Which of 12 crystals of two elements has a minimum direct gap of 2.29 eV, within 0.20 eV? This was determined by calculating the minimum direct gap of one candidate at a time in VASP with rSCAN.

Earlier calculations provide formation energy for all candidates, as summarised below.

| candidate | formation energy (eV/atom) |
|---|---|
| SnSe2 (Fd-3m) | -0.412 |
| Li3As (P6_3/mmc) | -0.827 |
| MgO (P6_3/mmc) | -2.999 |
| MgO (wurtzite) | -2.945 |
| CdSe2 (Pa-3) | -0.450 |
| SiGe (R-3m) | 0.017 |
| BaTe (rock salt) | -2.089 |
| Al2O3 (R-3c) | -3.402 |
| AlSb (zinc blende) | -0.274 |
| TiO2 (I4_1/amd) | -3.388 |
| MgSe (NiAs type) | -1.447 |
| SiO2 (rutile) | -2.936 |

Earlier results for crystals of two elements indicate that those with a higher formation energy mostly have a smaller minimum direct gap, and the choice was guided by this.

For MgO (wurtzite), taken as the first candidate, 4.24 eV is obtained. This is too high, so a crystal with a higher formation energy is taken next: MgSe, with a formation energy of -1.447 eV/atom. It gives 3.20 eV. A linear estimate from the last two results places the target near a formation energy of -0.136 eV/atom. The closest remaining candidate is AlSb, at -0.274 eV/atom, which gives 1.95 eV. A straight line through the last two results puts the target at a formation energy of about -0.593 eV/atom. Of the remaining candidates, CdSe2 comes nearest (-0.450 eV/atom), and it gives 1.18 eV. Contrary to the rule of thumb, CdSe2 moved the result away from the target. Formation energy alone does not decide the outcome, and the search goes on. To bring the result up, Li3As was tried, having a lower formation energy of -0.827 eV/atom. It gives 2.29 eV. The result lies within tolerance, so this is the crystal being searched for.